Pressure as a control parameter for the volume per atom of Ta4NbVN6 (P-6)

At which pressure does the volume per atom of Ta4NbVN6 (P-6) reach 10.93 Å³, within 0.01 Å³? This section answers the question with r2SCAN calculations in VASP. Calculations are available only at 0, 2.5, 5 and 7.5 GPa.

A first calculation at 0 GPa yields 11.10 Å³. It is known that pressure lowers the volume per atom. Given a result that is too high, the search continued with 2.5 GPa, which gave 11.01 Å³. A linear estimate from the last two runs places the target near 4.7 GPa. The closest setting that can be used is 5 GPa, and it yields 10.93 Å³. With this result inside the tolerance, the search is complete.

All runs described in this section are collected in the following table, in the order in which they were performed.

```
pressure (GPa)  volume per atom (Å³)
0                              11.10
2.5                            11.01
5                              10.93
```